## Crystals that contain iron: looking for a chosen volume per atom

The question now is which of 10 crystals that contain iron has a volume per atom of 8.836 Å³, to within 0.300 Å³. I calculate the volume per atom with LDA in Quantum ESPRESSO 7.5, one candidate at a time. What I have to start with is the mean atomic mass of each candidate, listed below.

| candidate | structure | mean atomic mass (u) |
|---|---|---|
| FeTe2 | Pnnm | 104 |
| FeSn | P6/mmm | 87 |
| Fe9Re | P-6m2 | 69 |
| ScFeAsO | P4/nmm | 48 |
| BaFeO3 | cubic perovskite | 48 |
| FeN | zinc blende | 35 |
| FeO | rock salt | 36 |
| Fe7Pd | Im-3m | 62 |
| Fe2CoNi2Pd3 | Pmmm | 76 |
| FeNi3 | Cu3Au type | 58 |

Earlier results tell me that, for crystals that contain iron, the volume per atom mostly follows the mean atomic mass. This guides which candidate I try next.

Starting with FeNi3, I get 10.242 Å³. Too high, then. I move to ScFeAsO, whose mean atomic mass is lower at 48 u, and get 12.995 Å³. Contrary to what the rule of thumb suggests, ScFeAsO is further from the target than before. The mean atomic mass alone does not settle the matter, so I go on. Since the value lies above the target, I choose a crystal with a lower mean atomic mass. This is FeN (35 u), which gives 8.884 Å³. This is near enough to 8.836 Å³, and I take this crystal as the one sought.